**Which of the crystals that contain magnesium has the wanted effective electron mass?**

Which of 13 crystals that contain magnesium has an effective electron mass of 0.676 mₑ, to within 0.040 mₑ? We calculate the effective electron mass for one candidate at a time, using PBEsol in VASP.

The table below lists, for each candidate, the minimum direct gap obtained in earlier calculations.

| candidate | structure | minimum direct gap (eV) |
|---|---|---|
| Mg4TeSeS2 | Cm | 1.91 |
| Mg3Zr2O7 | Cmc2_1 | 4.45 |
| Mg2AlTlCl8 | Cmmm | 3.72 |
| Mg2Zn3O5 | Cm | 1.49 |
| MgZn4O5 | P6_3mc | 1.00 |
| Mg5Te4Se | I-4 | 2.28 |
| K2MgC2O6 | R-3m | 4.02 |
| Mg2Zn2TeSe3 | Pm | 1.37 |
| Mg4ZnCdAs4 | Pm | 0.50 |
| Mg2ScTaO6 | Pmm2 | 2.55 |
| MgCd2Te3 | Imm2 | 1.19 |
| Mg3Zn2Se2S3 | Cm | 2.24 |
| Mg5Cd3Se8 | P222 | 1.66 |

To guide the choice, we use what earlier results for crystals that contain magnesium show, namely that a larger minimum direct gap usually comes with a larger effective electron mass.

1. For Mg3Zn2Se2S3, our first candidate, the result is 0.189 mₑ.
2. We are below the target and therefore move to a larger minimum direct gap. For Mg2ScTaO6, at 2.55 eV, we find 0.491 mₑ.
3. That falls short, so we pick a candidate with a larger minimum direct gap, namely Mg2AlTlCl8 (3.72 eV), which yields 0.648 mₑ.

We have therefore found the crystal we were looking for, after three runs in total.